The question is which biaxial strain in the (0001) plane brings the volume per atom of Li2TaNbO6 (R-3) to 11.20 Å³, within 0.04 Å³. It is answered by PBE calculations carried out with Quantum ESPRESSO 7.5. Runs are available at -1.5, 0, +1.5 and +3 % and at no intermediate or further settings.

At -1.5 %, the first calculation gives 10.64 Å³. So far the result is too low. From physics, stretching a crystal usually gives it more volume. Accordingly, +1.5 % was run next, and it gave 11.06 Å³. The straight line through the two most recent results crosses the target at about +2.5 %. At +3 %, the nearest setting available, the result is 11.28 Å³. The target of 11.20 Å³ lies between the results for +1.5 % and +3 %, which are neighbouring settings, but neither result is within the tolerance. The closest is +3 %, with 11.28 Å³. A straight line between the two results reaches the target at about +2.5 %.